The goal is to find, among 12 crystals that contain oxygen, one with a band gap of 5.2 eV ± 0.2 eV. Each candidate is calculated with rSCAN in VASP. The table lists the mean nearest-neighbour distance of each candidate, taken from earlier calculations.

| candidate | structure | mean nearest-neighbour distance (Å) |
|---|---|---|
| Ba2ScNbO6 | P4/mmm | 2.1815 |
| SnO2 | rutile | 2.0560 |
| ZrSnO3 | P4mm | 2.0907 |
| KLiTa2O6 | Cmmm | 2.1174 |
| NaLaTi2O6 | Fm-3m | 2.0987 |
| MgO | zinc blende | 1.9698 |
| Na2MgC2O6 | R-3 | 1.5454 |
| Sr2NbPbO6 | P4/mmm | 2.2233 |
| Ge2SnO6 | C2 | 1.7655 |
| Ba2TiSnO6 | P4mm | 2.1393 |
| LaO | rock salt | 2.5693 |
| HfO2 | Pnma | 2.1261 |

Among crystals that contain oxygen, a larger mean nearest-neighbour distance has mostly gone with a smaller band gap in earlier results. The search uses this to pick candidates.

The search begins with Ba2TiSnO6, whose band gap is 3.0 eV.

That is too low, so a crystal with a smaller mean nearest-neighbour distance comes next: Ge2SnO6, with a mean nearest-neighbour distance of 1.7655 Å. It gives 3.3 eV.

Below the target, so the search turns to a smaller mean nearest-neighbour distance. Na2MgC2O6, at 1.5454 Å, yields 5.2 eV.

This is the crystal the search was looking for.